Our aim was to find a candidate among 12 crystals that contain aluminium with an electron mean free path at 300 K within 0.50 nm of 19.17 nm. The calculations were done one crystal at a time in the unnamed plane-wave code with PBEsol.

The table below lists the Drude plasma energy of each candidate, taken from earlier calculations.

```
candidate    structure  Drude plasma energy (eV)
Al3Cu           P4/mmm                     9.371
AlAg         NiAs type                     7.144
Al2NiRu        Heusler                     4.895
LuAl2      cubic Laves                     4.160
BaAl2AuGe         I4mm                     3.769
Al2CuPt           P3m1                     6.439
Nb2AlC             R3m                     4.711
TiAlNi2        Heusler                     4.265
Sc3AlN           Pm-3m                     3.074
NbAlRh2         P4/mmm                     6.313
La3AlO           Pm-3m                     4.070
TaAlCuAg          P4mm                     4.816
```

Our choice was guided by earlier results for crystals that contain aluminium, where those with a higher Drude plasma energy mostly also have a longer electron mean free path at 300 K.

The first candidate is La3AlO, and its electron mean free path at 300 K comes out as 8.51 nm. The value is below the target, so we picked AlAg, which has a higher Drude plasma energy (7.144 eV). Its result is 11.28 nm. This is too low, so next we tried a crystal with a higher Drude plasma energy: Al3Cu, whose Drude plasma energy is 9.371 eV. It gives 19.30 nm. That is close enough, so this is the one.